**Picking a crystal by its volume per atom from crystals that contain magnesium**

Here we have 12 crystals that contain magnesium, and we look for one with a volume per atom of 34.9 Å³, within 0.6 Å³. The volume per atom is calculated for one candidate at a time with r2SCAN in GPAW. Here is the mean atomic mass of each candidate, which is already known:

```
candidate   structure  mean atomic mass (u)
MgPt        CsCl type                109.69
MgCl2          rutile                 31.74
Mg3SeO2         P-3m1                 30.65
MgHgTe2           R3m                120.02
Mg3Sb      Cu3Au type                 48.67
MgSc2C2         P-3m1                 27.65
MgCr2S4        spinel                 36.65
LiMg        CsCl type                 15.62
KMg2Ga          F-43m                 39.36
MgSnAs2         I-42d                 73.21
MgCN2            R-3m                 16.08
BaMgAsF        P4/nmm                 63.89
```

Here is a helpful pattern from earlier results: among crystals that contain magnesium, the mean atomic mass and the volume per atom mostly rise together. So we let the mean atomic mass guide our choice.

1. We begin with Mg3Sb, and the result is 22.4 Å³.
2. That is too low, so next we try a crystal with a higher mean atomic mass: MgPt, whose mean atomic mass is 109.69 u. It gives 15.5 Å³.
3. The value for MgPt went the wrong way, even though its mean atomic mass suggested otherwise. So the mean atomic mass is not all that counts, and we continue. We are below the target, which points to a higher mean atomic mass. The next candidate is MgHgTe2, with a mean atomic mass of 120.02 u, and it gives 34.6 Å³.

We have found our crystal, so the search is finished.